At which pressure does the minimum direct gap of In4I2BrCl (Cm) reach 0.715 eV, within 0.010 eV? Calculations with PBEsol in VASP answer this. Only the settings 0, 0.5, 1 and 1.5 GPa are available for runs.

The result of the first run, at 0 GPa, is 0.919 eV. The search began at the edge of the available settings, where the result came out too high. This leaves one direction open, and the run with 0.5 GPa gives 0.841 eV. The last two results, joined by a straight line, reach the target at about 1.31 GPa. A run at 1.5 GPa, the nearest setting, gives 0.721 eV. The result lies within the tolerance, and the search stops here.